At which share of I replaced by Cl would the density of IF3 (Cmc2_1) come to 4.0 g/cm³, within 0.1 g/cm³? This was determined by rev-vdW-DF2 calculations in VASP 6.6.1. Only the settings 0, 25, 50, 75 and 100 % were available for the runs.

Starting at 100 %, the calculated value was 2.6 g/cm³. A value that was too low came from the first run, which had used the setting at the end of the range. The search therefore continued with 50 % on the only side left, and this run gave 3.6 g/cm³. A linear estimate from the last two runs put the target at about 30 %, so the next run was made at the nearest available setting, 25 %. It gave 4.0 g/cm³. With the result within the tolerance around the target of 4.0 g/cm³, the search was complete after three runs.

The runs are tabulated below in the order in which they were performed.

```
share replaced (%)  density (g/cm³)
100                             2.6
50                              3.6
25                              4.0
```